We look for the share of Ta replaced by Pd that brings the distance to the site's neighbours of Ta2O5 (Cmmm) to 1.9953 Å, within 0.0008 Å, using MACE-MPA-0+D3(BJ) calculations in MACE. We can compute the crystal only at 0, 8.33, 12.5 and 25 %.

Starting at 0 %, we get 2.0014 Å. No setting lies past the first one, and that first run gives a value that is too high. The search therefore turns to the remaining side and tries 8.33 %, which produces 1.9948 Å. This one is within the tolerance, and the search finishes.